Finding a crystal with a chosen formation energy among crystals of space group I-42m

The question: which of 9 crystals of space group I-42m has a formation energy of −0.50 eV/atom, within 0.08 eV/atom? The formation energy is calculated with PBEsol in Quantum ESPRESSO 7.5, one candidate at a time.

For each candidate, earlier calculations provide the mean nearest-neighbour distance. These values are collected below.

\begin{tabular}{lr}
\hline
candidate & mean nearest-neighbour distance (Å) \\
\hline
LiLaSn2O6 & 2.1277 \\
AlGaIn2Sb4 & 2.7050 \\
MnFeCo6Ni6Pt2 & 2.4770 \\
B4AsP3 & 1.9688 \\
Cu3AsS4 & 2.2518 \\
BaSrHf2O6 & 2.2014 \\
Al2GaInN4 & 1.9444 \\
TaSbO4F2 & 1.9359 \\
MgZn3Te4 & 2.6497 \\
\hline
\end{tabular}

The trend holds within crystals of space group I-42m. Earlier results link a larger mean nearest-neighbour distance to a higher formation energy in most cases. So the mean nearest-neighbour distance guides the choice.

Starting with BaSrHf2O6, we obtain −3.47 eV/atom. The last result is too low. So the next candidate has a larger mean nearest-neighbour distance: AlGaIn2Sb4, at 2.7050 Å. It gives −0.09 eV/atom. The linear estimate from the last two results is a mean nearest-neighbour distance of about 2.6439 Å. Among the remaining candidates, MgZn3Te4 is nearest, with 2.6497 Å. The result is −0.49 eV/atom. This is the crystal we wanted. No further candidates are needed.